I used PBE in VASP to find which of 11 crystals of two elements reaches a density of 4.76 g/cm³. The tolerance was 0.30 g/cm³, and each run covered one candidate.

This table lists the known mean atomic mass of every candidate.

| candidate | structure | mean atomic mass (u) |
|---|---|---|
| ZnCu | P6_3/mmc | 64.5 |
| Sn4Se3 | Pm-3m | 101.7 |
| GaAs | Pmmn | 72.3 |
| AuBi | zinc blende | 203.0 |
| NaOs | P4/nmm | 106.6 |
| WBi2 | fluorite | 200.6 |
| MgRe | CsCl type | 105.3 |
| SiP7 | P4mm | 30.6 |
| ZrHf2 | cubic Laves | 149.4 |
| Pr2B | Cmcm | 97.5 |
| Nb3Sn | Cu3Au type | 99.4 |

For crystals of two elements, earlier results link the two properties. Those with a higher mean atomic mass mostly have a higher density. I picked candidates on that basis.

The first candidate is Sn4Se3. Its density comes out as 5.52 g/cm³. That is too high. So the next candidate has a lower mean atomic mass: Pr2B, at 97.5 u. It gives 6.33 g/cm³. With Pr2B, the rule of thumb failed. Other factors besides mean atomic mass matter here. Since the value is too high, we move to a lower mean atomic mass. The candidate is GaAs (72.3 u), which gives 4.57 g/cm³. That settles it, after three runs in total.